### Matching a required band gap within crystals that contain sodium

Which of 15 crystals that contain sodium has a band gap of 3.237 eV, to within 0.200 eV? Each candidate is calculated in turn with PBEsol in VASP.

For reference, the table below lists the mean nearest-neighbour distance of every candidate from previous calculations.

| candidate | mean nearest-neighbour distance (Å) |
|---|---|
| NaLi7HfO6 (P1) | 1.9338 |
| Na2PF (P3) | 2.1844 |
| Na7Pt4Sb (R3) | 2.7263 |
| Na2ZnSiO4 (C222_1) | 1.8411 |
| Na2LiSb (Heusler) | 3.1504 |
| KNaNb2O6 (R3m) | 2.0498 |
| NaAgBrF (R3m) | 2.5238 |
| NaLiTa2O6 (Fm-3m) | 2.1336 |
| NaInPtPb (F-43m) | 2.9782 |
| Na2LiInF6 (Fm-3m) | 2.1490 |
| Na6BiP (R-3m) | 3.0204 |
| NaTiSnBiO6 (R3) | 2.0547 |
| NaTcO4 (I4_1/a) | 1.8466 |
| Na2La2Ti3O10 (I4/mmm) | 2.0003 |
| CsRbNa2Be2F8 (P3) | 1.8479 |

The choice is guided by earlier results for crystals that contain sodium: in these, the band gap is mostly smaller where the mean nearest-neighbour distance is larger. NaTiSnBiO6 is tried first and gives 2.280 eV. As the result is too low, the search moves to a smaller mean nearest-neighbour distance, choosing Na2ZnSiO4 (1.8411 Å). This gives 3.158 eV. That matches the target of 3.237 eV, and the search stops after two runs.